Goal: find the share of Sn replaced by Zr at which the lattice parameter c of SrSnO3 (I4/mcm) reaches 8.2113 Å, within 0.0090 Å. Calculated with rigid-ion Morse in LAMMPS 22 Jul 2025. The available settings are 0, 25, 50, 75 and 100 %. Nothing in between can be run.

First calculation at 50 % gives 8.2590 Å.

Over the target. A second setting is needed, 75 %. Result is 8.3088 Å.

By a straight line through the last two points, the target lies at about 26 %. The run at 25 %, the closest setting available, gives 8.2148 Å.

This is within the tolerance of the target. The search ends.